### Finding the pressure that gives Ni2Ge (P6_3/mmc) the lattice parameter c we want

We want to find the pressure at which Ni2Ge (P6_3/mmc) has a lattice parameter c of 4.8523 Å, give or take 0.0080 Å. To get there, we run LDA in CP2K. The runs are limited to 0, 5, 10, 15 and 20 GPa, with nothing in between.

At 10 GPa, the result is 4.8852 Å. So far the result is too high. The physics helps here: pressure usually shortens the lattice parameters. Following that, we pick 20 GPa, which comes out at 4.8171 Å. A straight line through the last two runs hits the target at about 14.8 GPa. The nearest setting we can use is 15 GPa, which gives 4.8494 Å. This result meets the target within the tolerance, and with three runs made, we're finished.